The aim is to find the pressure at which ZrSiO4 (I4_1/amd) has a volume per atom of 10.3 Å³, to within 0.1 Å³. Runs are made with PBE in the unnamed plane-wave code. Only the following settings can be run: 0, 15, 30 and 75 GPa.

Starting at 0 GPa, the value comes out as 11.2 Å³.
The value so far is too high. Since pressure lowers the volume per atom, the next setting should lie on the side that corrects this, so the next run uses 30 GPa. It gives 10.0 Å³.
The target lies between the results at 0 GPa and 30 GPa, so the next run is at 15 GPa, between them. It gives 10.5 Å³.
No available setting meets the tolerance. The target 10.3 Å³ falls between the results of the neighbouring settings 15 GPa and 30 GPa. Of these, 15 GPa comes closest, at 10.5 Å³. Drawing a straight line between the two results, the target would be reached at about 21 GPa.